This entry searches 9 crystals of space group P4mm for a density of 6.966 g/cm³. A deviation of 0.200 g/cm³ is accepted. Each candidate is calculated in turn with PBE in the unnamed code. The mean atomic mass of each candidate is already known. The table lists it.

| candidate | mean atomic mass (u) |
|---|---|
| ZnCd2S3 | 64.4 |
| Hf2TaN3 | 96.7 |
| K3TaO3 | 49.5 |
| Na3ScTe | 48.3 |
| BeH2 | 3.7 |
| GeSn3O4 | 61.6 |
| GeSn2O3 | 59.7 |
| Cd2SbO2 | 75.7 |
| CdSnO2 | 65.8 |

This search draws on earlier results for crystals of space group P4mm. In those, the density was mostly higher when the mean atomic mass was higher. The next candidate is chosen accordingly.

1. First, GeSn3O4 is calculated. It gives 5.692 g/cm³.
2. The target is higher. Hence CdSnO2 is tried, whose mean atomic mass is higher at 65.8 u. Its value is 5.735 g/cm³.
3. The value is too low. The search moves to a higher mean atomic mass. For Cd2SbO2, with 75.7 u, the result is 6.981 g/cm³.

This result meets the target of 6.966 g/cm³. The search ends with this crystal.